## Selecting the pressure for a given band gap in CuH4Cl2O2 (Pmna)

Calculations with PBEsol0 in VASP are used to find the pressure at which the band gap of CuH4Cl2O2 (Pmna) matches 3.82 eV, with a tolerance of 0.01 eV. The calculations were performed on crystal structures that had first been relaxed with r2SCAN+D3(BJ). Runs were possible at 0, 2.5, 5 and 7.5 GPa only, and the discussion below is confined to these settings.

The search begins at 5 GPa, where the result is 3.90 eV.

The value lies above the target. To establish the direction of the dependence, the calculation is repeated at 2.5 GPa, where the result is 3.96 eV.

A linear estimate based on the last two runs places the target near 8.3 GPa. The closest setting that can be used is 7.5 GPa, and there the result is 3.82 eV.

The result agrees with the target of 3.82 eV to within the tolerance, so no further runs are required.